Locating the share of P replaced by As at which Ga2In4Sb3P3 (C2) attains a given density

Using PBEsol in VASP 6.6.1, we determined the share of P replaced by As required for the density of Ga2In4Sb3P3 (C2) to equal 5.319 g/cm³ within 0.020 g/cm³. Runs are available at 0, 33.3, 66.7 and 100 % and at no other settings.

An initial calculation at 100 % returned 5.628 g/cm³.

An extreme setting was used for the first run, and its value exceeded the target. The remaining candidates therefore all lay to one side of it. Moving to 33.3 % gave 5.419 g/cm³.

From a linear estimate through the last two runs, the target should be reached at roughly 1 %. At 0 %, the closest accessible setting, the value was 5.307 g/cm³.

With this value inside the tolerance, the search was concluded.